### Finding a suitable Fermi velocity among crystals that contain iridium

The task is to find, among 12 crystals that contain iridium, a crystal whose Fermi velocity is 2.414 ×10⁵ m/s, to within 0.200 ×10⁵ m/s. Each candidate is calculated in turn with PW91 in FLEUR. The crystal structures were relaxed beforehand with PBEsol, a different method from the one used for these values. The table below gives the known mean atomic mass of each candidate.

```
candidate     structure  mean atomic mass (u)
Ir2P       antifluorite                   138
AlIr          CsCl type                   110
IrRu3        Cu3Au type                   124
Co3Ir        Cu3Au type                    92
PdIr               R-3m                   149
AlCuIr2            P3m1                   119
PtIr3              Imm2                   193
AlIrMo2          P4/mmm                   103
AlCo2Ir            Immm                    84
IrRu             P4/mmm                   147
AlRh2Ir          P4/mmm                   106
AlCo2Ir          P4/mmm                    84
```

Among crystals that contain iridium, earlier results show a general pattern: where the mean atomic mass is higher, the Fermi velocity is mostly higher as well. This helps guide the search.

For the first candidate, AlRh2Ir, the Fermi velocity is 3.718 ×10⁵ m/s. This is above the target. A lower mean atomic mass should help. Co3Ir has a mean atomic mass of 92 u, and its result is 2.931 ×10⁵ m/s. This is too high, so a crystal with a lower mean atomic mass comes next: AlCo2Ir (Immm), with 84 u. It gives 2.391 ×10⁵ m/s. That is close enough to 2.414 ×10⁵ m/s, and the search ends with this crystal.